Out of 10 crystals of space group Cc that contain sulfur, I wanted one whose Debye temperature came to 194.93 K within 6.00 K. I ran PET-OMAD-S calculations in UPET 0.3.1, one candidate after another. The mean nearest-neighbour distance of each candidate was already known from earlier calculations:

<table>
<tr><th>candidate</th><th>mean nearest-neighbour distance (Å)</th></tr>
<tr><td>Al2S3</td><td>2.23</td></tr>
<tr><td>AlInS3</td><td>2.27</td></tr>
<tr><td>Ag2HgSnTe3S</td><td>2.60</td></tr>
<tr><td>GaInS3</td><td>2.29</td></tr>
<tr><td>Ga2S3</td><td>2.25</td></tr>
<tr><td>Zn4Te3S</td><td>2.48</td></tr>
<tr><td>GaCuSeS</td><td>2.30</td></tr>
<tr><td>MgAg2SnTe3S</td><td>2.58</td></tr>
<tr><td>CdAg2SnTe3S</td><td>2.60</td></tr>
<tr><td>Cu2HgPbSeS3</td><td>2.35</td></tr>
</table>

I relied on a trend seen in earlier results for crystals of space group Cc that contain sulfur: a larger mean nearest-neighbour distance mostly came with a lower Debye temperature.

My first pick was Ag2HgSnTe3S, with a result of 149.33 K. Too low, so I moved to a smaller mean nearest-neighbour distance and tried MgAg2SnTe3S, whose mean nearest-neighbour distance is 2.58 Å. The result was 166.63 K. The result was below the target, so the next candidate needed a smaller mean nearest-neighbour distance. I chose Zn4Te3S (2.48 Å), which gave 238.86 K. After three runs, I stopped the search with nothing found. The target was 194.93 K. The results and the search rule put the wanted mean nearest-neighbour distance between 2.48 Å and 2.58 Å, and no candidate left untried had a mean nearest-neighbour distance there. The nearest we got was MgAg2SnTe3S, with 166.63 K.